# Setting the density of TaN (rock salt) by variation of pressure

Target: density of TaN (rock salt) equal to 15.46 g/cm³, within 0.02 g/cm³. The pressure needed is found from r2SCAN calculations in VASP. Only the settings 0, 2.5, 5 and 7.5 GPa are available for calculation.

The search begins at 0 GPa, which gives 15.15 g/cm³.

The value so far is too low. Since pressure raises the density, the next setting was taken on the side this indicates: 2.5 GPa, which gave 15.26 g/cm³.

The last two runs, joined by a straight line, put the target near 7.0 GPa. At 7.5 GPa, the nearest available setting, 15.47 g/cm³ is obtained.

This meets the target of 15.46 g/cm³ within the tolerance. No further runs were made.

The runs are summarised in the following table, in order of execution.

```
pressure (GPa)  density (g/cm³)
0                         15.15
2.5                       15.26
7.5                       15.47
```